**Finding the biaxial strain in the (001) plane at which Au2PbP2 (Cmcm) reaches the wanted density**

This report tracks a search for the biaxial strain in the (001) plane that brings the density of Au2PbP2 (Cmcm) to 10.905 g/cm³ within 0.020 g/cm³, using PBEsol in VASP. The available settings are limited to -1.5, -0.75, 0, +0.75 and +1.5 %.

The first result, at +0.75 %, is 10.567 g/cm³. It is known that stretching a crystal usually lowers its density. With the value too low, the next setting is 0 %, and it gives 10.680 g/cm³. By a straight line through the last two points, the target lies near -1.49 %. At -1.5 %, the closest available, the result is 10.907 g/cm³. This is close enough to the target, and the search ends after three runs.